Finding a crystal with a given band gap among crystals that contain gallium

Which crystal has a band gap of 4.0 eV, within 0.2 eV? There are 8 crystals that contain gallium to choose from. We calculate the band gap for one at a time, with HSEsol in VASP. Structure relaxation was done earlier, with PBEsol.

The mean atomic mass of each candidate is already known. It is listed below.

```
candidate          mean atomic mass (u)
GaIn4Sb2P3 (Cm)                      87
YSc2Ga3N6 (P3m1)                     39
GaInSbN (Pm)                         80
AlGa3P3N (R3m)                       43
Y4Sc3GaN8 (P2/m)                     42
GaIn2Sb2N (P3m1)                     93
AlGaSbN (Pmm2)                       58
ScAl2GaN4 (P-42m)                    28
```

Earlier results for crystals that contain gallium show that those with a higher mean atomic mass mostly have a smaller band gap. We use this to choose the next candidate. The first candidate is GaIn4Sb2P3. Its band gap comes out as 0.2 eV. The result lies below the target. So we turn to YSc2Ga3N6, which has a lower mean atomic mass of 39 u. Its value is 1.7 eV. This is too low. So we pick a crystal with a lower mean atomic mass: ScAl2GaN4, with 28 u. It gives 4.3 eV. Summary of the search. Lower bound on the mean atomic mass: 28 u. Upper bound: 39 u. Both bounds follow from the results so far and the search rule. Untried candidates in this range: none. Closest result: ScAl2GaN4, with 4.3 eV.